The question is which biaxial strain in the (0001) plane gives Cr3FeSi4 (R3) a maximum atomic spin moment of 0.92 μB, to within 0.01 μB. I answered it with PBE calculations in GPAW. Runs are only available at 0, +1.2, +2.4 and +3.6 %.

The first run, at +3.6 %, gives 0.95 μB.

The value from the first run, at the edge of the available settings, is too high. That leaves one direction only, and +1.2 % gives 0.89 μB.

Drawing a straight line through the last two results gives about +2.4 %. At +2.4 %, the closest setting, the result is 0.92 μB.

That meets the target of 0.92 μB within the tolerance, so no further runs are needed.